Using SevenNet-l3i5 in SevenNet 0.13.0, we calculate the maximum zone-centre phonon frequency without LO shift of 12 crystals of space group Pm that contain germanium in sequence until one reaches 303.2 cm⁻¹ within 20.0 cm⁻¹. Each candidate's mean atomic mass, known in advance, is given in the table.

| candidate | mean atomic mass (u) |
|---|---|
| Pd4SiGe3 | 84.0 |
| Si2Ge3SnN8 | 36.1 |
| Pd3PtSiGe3 | 95.0 |
| Ni6Pd2Si3Ge | 60.2 |
| Pt8Si7Ge | 114.4 |
| Ru4Si3Ge | 70.1 |
| PdRu3Si2Ge2 | 76.4 |
| Pd3PtGe2Sn2 | 112.1 |
| Ni3IrSi3Ge | 65.6 |
| W2Si3Ge | 87.4 |
| ZrGe2SnO6 | 45.1 |
| TaSi3Ge2C2 | 54.3 |

The choice of the next candidate follows a trend seen in earlier results for crystals of space group Pm that contain germanium: a higher mean atomic mass mostly accompanies a lower maximum zone-centre phonon frequency without LO shift. The first candidate is Ru4Si3Ge, with a maximum zone-centre phonon frequency without LO shift of 396.4 cm⁻¹. The value is too high. Next comes Pd4SiGe3, with a higher mean atomic mass of 84.0 u, giving 304.9 cm⁻¹. After two runs, Pd4SiGe3 satisfies the target with a value of 304.9 cm⁻¹.